Screening crystals that contain tellurium for a chosen effective hole mass

Target: an effective hole mass of 0.53 mₑ, with a tolerance of 0.05 mₑ, from a pool of 13 crystals that contain tellurium. We calculate candidates one by one with r2SCAN in VASP. Earlier calculations give the band gap of each candidate. The table below lists them.

| candidate | band gap (eV) |
|---|---|
| Ga6Cu2As3PTe4 (Fmm2) | 0.4 |
| Cu2HgSiTe4 (Aem2) | 0.4 |
| Zn3Te2Se (Imm2) | 1.6 |
| Zn6Te5Se (P31m) | 1.6 |
| MgCdHgTe3 (C222) | 1.0 |
| Al2TeS2 (I4_1md) | 3.1 |
| KNa3In4Te8 (P422) | 1.1 |
| Ca4Te3Se (P-4m2) | 3.0 |
| Zn3HgTeSe3 (Cm) | 0.9 |
| Zn12Te10SeS (P1) | 1.7 |
| Li2Te (antifluorite) | 2.9 |
| Mg3HgTe2S2 (P3m1) | 1.0 |
| Y2Te2Se (P-6m2) | 0.9 |

Among crystals that contain tellurium, a larger band gap has mostly gone with a larger effective hole mass in earlier results. That guides which candidate we try.

For Ga6Cu2As3PTe4, the first candidate, the effective hole mass is 0.14 mₑ.

Too low. We move to a larger band gap and take KNa3In4Te8, with 1.1 eV, which gives 0.55 mₑ.

That is close enough to 0.53 mₑ. This crystal is the answer, and the search took two runs.